The task was to find which of 11 crystals of space group I-4m2 has an effective hole mass of 0.36 mₑ, within 0.08 mₑ. The effective hole mass was calculated for one candidate at a time with vdW-DF-C09 in SIESTA.

From earlier calculations, the band gap was available for every candidate:

```
candidate	band gap (eV)
NbInSi2O8	2.83
Cd3TeSe2	0.48
TiSi4C5	0.92
VInSi2O8	1.11
Mg3TeSe2	2.12
Lu2VAsS8	0.45
Al2CuAsSe2	0.76
Mg4CdS5	2.74
Zn2HgTe3	0.43
Al2CuPSe2	1.03
AlIn2AsP2	0.91
```

The choice was guided by earlier results for crystals of space group I-4m2, among which a larger band gap mostly went with a larger effective hole mass.

Al2CuPSe2 was calculated first. Its effective hole mass came out at 0.45 mₑ. The value was above the target. TiSi4C5 followed, with a smaller band gap of 0.92 eV, and yielded 0.62 mₑ. The result for TiSi4C5 moved away from the target, contrary to the rule of thumb, so the band gap was not all that counted. The search continued. To bring the value down, a smaller band gap was needed. Cd3TeSe2, at 0.48 eV, was calculated and returned 0.14 mₑ. By linear estimate, the target corresponded to a band gap of about 0.68 eV. Al2CuAsSe2 was the closest remaining match at 0.76 eV and gave 0.34 mₑ. The requirement was met, and no further crystals were examined.